Search for a target effective electron mass among crystals of space group Cmmm

The aim is to find, among 8 crystals of space group Cmmm, a crystal whose effective electron mass equals 0.668 mₑ to within 0.040 mₑ. Candidates are evaluated successively by PBEsol calculations with CP2K 2026.2. Prior to these calculations, all structures had been relaxed using r2SCAN. The minimum direct gap of each candidate, known from earlier calculations, is listed below.

| candidate | minimum direct gap (eV) |
|---|---|
| Hf3SnO8 | 2.2 |
| HfSiGe2O8 | 2.2 |
| TiSiGe2O8 | 1.7 |
| ZrHf2SiO8 | 2.5 |
| SiGeO4 | 3.0 |
| Hf3TiO8 | 1.8 |
| ZrHf2GeO8 | 2.3 |
| HfSn2Pb3O9 | 2.6 |

As earlier results for crystals of space group Cmmm show, candidates whose minimum direct gap is larger usually have an effective electron mass that is smaller. The search is steered by this trend.

1. The initial candidate, TiSiGe2O8, returns an effective electron mass of 1.250 mₑ.
2. This result is too high, so a crystal with a larger minimum direct gap is chosen next: ZrHf2GeO8, with a minimum direct gap of 2.3 eV. It gives 0.674 mₑ.

This identifies the crystal sought, and no further candidates need to be examined.